For BaSrHfTiO6 (Pmmm), we search for the strain along [001] under uniaxial stress that gives a band gap of 2.496 eV within 0.009 eV. The calculations use AM05+U in VASP. Only the settings -3, -2, -1 and 0 % are open to calculation.

A first calculation at 0 % gives 2.558 eV.

A first result above the target at the outermost setting leaves only one direction open. The search therefore turns to -2 % and finds 2.512 eV.

The last two runs, joined by a straight line, point to about -2.7 %. At -3 %, the nearest available setting, the result is 2.466 eV.

Neither -3 % nor -2 % gives a result within the tolerance, although the target of 2.496 eV lies between them and no setting exists in between. The nearest result belongs to -2 %, with 2.512 eV, and a straight line through both results meets the target at approximately -2.3 %.